Finding the biaxial strain in the (010) plane that gives CO2 (Ima2) the wanted strain normal to the plane

The question here is which biaxial strain in the (010) plane gives CO2 (Ima2) a strain normal to the plane of -2.61 %, within 0.30 %, and we settled it with PBEsol calculations in VASP. Calculations are available only at -2, -1, +1 and +2 %, so the answer is limited to these settings.

The first run, at -2 %, gives 2.68 %. The value so far is too high, and since a crystal that is stretched in a plane usually gets thinner across it, the next run moved to +1 %, which gave -1.27 %. By a linear estimate from the last two results the target lies near +2.0 %, so the next run was at +2 %, the closest available, giving -2.48 %. This is within the tolerance, which ends the search after three runs.